At what pressure does the volume per atom of Si2GeSnC2 (Imm2) equal 14.82 Å³ to within 0.07 Å³? This is determined by PET-OMAD-S calculations in UPET. Calculations are available only at the following settings: 0, 3, 6 and 9 GPa.

A first calculation at 0 GPa returns 15.03 Å³.

Present result: too high. Relevant relation: pressure lowers the volume per atom. Next setting: 3 GPa. Result at 3 GPa: 14.69 Å³.

The search ends without a setting within the tolerance. The neighbouring settings 0 GPa and 3 GPa give results on either side of 14.82 Å³. The nearest result is that of 3 GPa, 14.69 Å³. A straight line between the two results gives the target at approximately 1.9 GPa.